## A search for formation energy among crystals that contain aluminium

This search uses PBE in VASP to calculate the formation energy of 15 crystals that contain aluminium, one at a time, until one comes to -3.01 eV/atom within 0.10 eV/atom. From previous calculations, the mean nearest-neighbour distance of every candidate is known. The table lists them.

<table>
<tr><th>candidate</th><th>mean nearest-neighbour distance (Å)</th></tr>
<tr><td>AlIn5Ni2 (P2/m)</td><td>2.76</td></tr>
<tr><td>Al3GaIn2N6 (P3m1)</td><td>1.95</td></tr>
<tr><td>NbAlW2 (Heusler)</td><td>2.76</td></tr>
<tr><td>VAlCoCu (P4mm)</td><td>2.50</td></tr>
<tr><td>Al8Sb3As2P3 (P3m1)</td><td>2.48</td></tr>
<tr><td>ScAl3O6 (Cm)</td><td>1.88</td></tr>
<tr><td>Al2FeRuO6 (C2/m)</td><td>1.87</td></tr>
<tr><td>LiAlF4 (R-3m)</td><td>1.96</td></tr>
<tr><td>AlInTe3 (P6_3/mmc)</td><td>2.82</td></tr>
<tr><td>AlGa2P3 (Cm)</td><td>2.38</td></tr>
<tr><td>AlNiCu (P3m1)</td><td>2.49</td></tr>
<tr><td>Sc4AlInN6 (Pmmm)</td><td>2.21</td></tr>
<tr><td>Al2Ga2P3N (Cm)</td><td>2.13</td></tr>
<tr><td>TaAlCoRh (P4mm)</td><td>2.56</td></tr>
<tr><td>AlCo (CsCl type)</td><td>2.47</td></tr>
</table>

Previous results for crystals that contain aluminium point to a simple pattern. Where the mean nearest-neighbour distance is larger, the formation energy is mostly higher as well, and the search follows that.

1. The first candidate is Al8Sb3As2P3, with a formation energy of -0.35 eV/atom.
2. That is too high, so a crystal with a smaller mean nearest-neighbour distance is next: ScAl3O6, whose mean nearest-neighbour distance is 1.88 Å. It gives -3.04 eV/atom.

This is the crystal we were looking for, found after two runs.